The question addressed here is at which biaxial strain in the (0001) plane the band gap of WMoTeSe3 (P3m1) equals 0.80 eV to within 0.02 eV. Calculations with r2SCAN in GPAW are used to answer it. The crystal structures had been relaxed beforehand with r2SCAN+D3(BJ). The available runs are restricted to the settings -3.6, -2.4, -1.2 and 0 %.

At −2.4 %, the first run yields 0.73 eV.

The value is too low, but one run alone does not indicate the direction of change, so a second run follows at 0 %, giving 0.45 eV.

Since the last step increased the distance to the target, the setting is changed to −3.6 %, on the opposite side. The result is 0.80 eV.

The value is within the tolerance of the target, so the search stops here, after three runs in total.